# Search among films with (001) faces that contain tellurium for a specified ionisation energy

For 9 films with (001) faces that contain tellurium, the ionisation energy is computed one by one with HSE06 using VASP 6.6.1, until a value of 4.4 eV within 0.1 eV is found. The calculations were performed on structures previously relaxed at the PBEsol level.

For each candidate, the band gap from earlier calculations is given in the table below.

```
candidate,crystal structure,film,band gap (eV)
PdPtTe4(001),P2_1/c,6.6 Å,0.6
PbTe(001),rock salt,19.3 Å,1.4
RbHfAgTe3(001),P2_1/m,10.0 Å,1.5
CaTe(001),rock salt,9.4 Å,2.6
HfTiTeO3(001),–,"7 Å, Te at the surface",1.1
TeO2(001),P4_12_12,9.3 Å,3.7
Os3Te2Se4(001),–,"9 Å, Te at the surface",0.8
RhAsTe(001),P2_13,15.4 Å,0.6
Ag2Te(001),P2_1/c,11.4 Å,0.4
```

Among films with (001) faces that contain tellurium, those with a larger band gap have mostly been found to have a higher ionisation energy as well. The choice is guided accordingly.

For Os3Te2Se4(001), the first candidate, an ionisation energy of 5.0 eV is calculated. As the value lies above the target, Ag2Te(001) is selected, having a smaller band gap of 0.4 eV. It gives 4.4 eV. The crystal looked for is thus identified, its result matching the target of 4.4 eV.